To find the biaxial strain in the (10-10) plane at which AlGa2As3 (P3m1) has a mean nearest-neighbour distance of 2.427 Å, within 0.001 Å, a series of GFN1-xTB calculations was run in tblite. Only the settings -2.4, -1.6, -0.8 and 0 % were available for the runs.

Starting from 0 %, the first result is 2.457 Å.

At this point the result is too high. It is known that stretching a crystal usually moves its atoms apart. This points the search toward -1.6 %, where the value is 2.437 Å.

According to a straight line through the previous two runs, the target lies at about -2.40 %. At -2.4 %, the setting closest to this, the calculation gives 2.427 Å.

The result lies within the tolerance, and the search is complete after three runs.